At which strain along [0001] under uniaxial stress does GaAlSb2 (R3m) reach a minimum direct gap of 0.81 eV, within 0.01 eV? We answer that by running HSE06@PBE calculations in GPAW 26.7.0. All structures had already been relaxed with PBEsol before these calculations. We can only run it at -2.25, -1.5, -0.75 and 0 %, so those are the settings to pick from.

At 0 %, the result is 0.89 eV. Here the first run already used the outermost setting and landed too high. With only one side left to try, we take -1.5 %, and the result is 0.72 eV. The linear estimate from the last two runs puts the target at about -0.71 %. At -0.75 %, the nearest option, we get 0.81 eV. This is close enough to 0.81 eV, within the tolerance, so the search is done after three runs.